Which of 12 crystals of two elements reaches a Debye temperature of 185.9 K, within 10.0 K? Each candidate is calculated in turn with revTPSS in VASP.

The candidates and their known mean atomic mass are these:

\begin{tabular}{lrr}
\hline
candidate & structure & mean atomic mass (u) \\
\hline
InAs & rock salt & 95 \\
PbSe & rock salt & 143 \\
ScBi & rock salt & 127 \\
HfN & rock salt & 96 \\
Ge3As4 & P-43m & 74 \\
ScSb & rock salt & 83 \\
CuI & zinc blende & 95 \\
PbTe & rock salt & 167 \\
AlNi & CsCl type & 43 \\
RbF & rock salt & 52 \\
PbS & rock salt & 120 \\
InN & rock salt & 64 \\
\hline
\end{tabular}

For crystals of two elements, earlier results show that a higher mean atomic mass mostly goes with a lower Debye temperature, and this guides the choice.

The calculation for RbF, taken first, yields 221.9 K. Since the result is too high, InN is taken next, with its higher mean atomic mass of 64 u. It gives 499.1 K. Contrary to the rule of thumb, InN lies further from the target, which shows that the mean atomic mass does not decide alone. The search continues. Since the result lies above the target, the next candidate should have a higher mean atomic mass. The choice is PbSe (143 u), giving 200.7 K. Too high. Moving to a higher mean atomic mass, the next candidate is PbTe (167 u), which gives 179.7 K. This is the crystal in question, and no further candidates need be examined.